### Dependence of the Debye temperature of B2AsN (P-4m2) on biaxial strain in the (001) plane

The biaxial strain in the (001) plane is varied until the calculated Debye temperature of B2AsN (P-4m2) comes within 3.00 K of 949.37 K. All runs use PBEsol in Quantum ESPRESSO. Runs are restricted to the settings -2, -1, 0, +1 and +2 %.

A first calculation at 0 % gives a value of 927.47 K. Since the value is too low and its dependence on the setting is not yet known, a further run is made at -2 %. It gives 948.21 K. This satisfies the tolerance. In total the search comprised two runs.